## Search for a wanted maximum gap near the Fermi level among phosphorus-doped crystals

Out of 14 phosphorus-doped crystals, one with a maximum gap near the Fermi level of 1.26 eV is wanted, within 0.09 eV. The maximum gap near the Fermi level of each candidate is calculated separately, with GFN1-xTB in tblite.

The table below lists the change in volume per atom of every candidate, taken from earlier calculations.

```
candidate,crystal structure,defect,change in volume (%)
W4TeS7,P3m1,"P-doped, cell of 36 atoms",-0.644
ZrSeS,Imma,"P-doped, cell of 24 atoms",-1.122
Si5Ge3,Pmm2,"P-doped, +1.5% biaxial strain in the (001) plane, cell of 32 atoms",-0.750
SiGe5C6,P31m,"P-doped, cell of 36 atoms",4.535
BN,zinc blende,"P-doped, cell of 54 atoms",3.634
Si4Ge5Sn,Imm2,"P-doped, cell of 30 atoms",-1.675
WSeS,P-6m2,"P-doped, cell of 36 atoms",-0.692
Ge,P4_32_12,"P-doped, cell of 24 atoms",-0.238
W3MoSe2S6,Pm,"P-doped, cell of 24 atoms",-1.808
Si2GeC3,P3m1,"P-doped, cell of 24 atoms",-0.413
Si5SnC6,P31m,"P-doped, cell of 36 atoms",3.426
SiC3,R3m,"P-doped, −0.75% biaxial strain in the (0001) plane, cell of 28 atoms",2.510
Si7SnC8,Cm,"P-doped, cell of 32 atoms",3.385
W2SeS3,Pmm2,"P-doped, cell of 24 atoms",-1.680
```

The selection is guided by a trend seen in earlier results for phosphorus-doped crystals: a larger change in volume per atom mostly comes with a larger maximum gap near the Fermi level. A first calculation for P-doped W2SeS3 gives a maximum gap near the Fermi level of 0.84 eV. That is too low. A candidate with a larger change in volume per atom is needed, so P-doped ZrSeS (-1.122 %) comes next and gives 0.26 eV. For P-doped ZrSeS, the value moved away from the target rather than toward it. The change in volume per atom is therefore not all that counts, and the search goes on. Since the value is too low, the next choice is P-doped Ge, with a larger change in volume per atom of -0.238 %. The result is 0.36 eV. This is too low, so the next candidate has a larger change in volume per atom: P-doped Si7SnC8, whose change in volume per atom is 3.385 %. It gives 1.20 eV. This crystal meets the requirement, and the search ends here.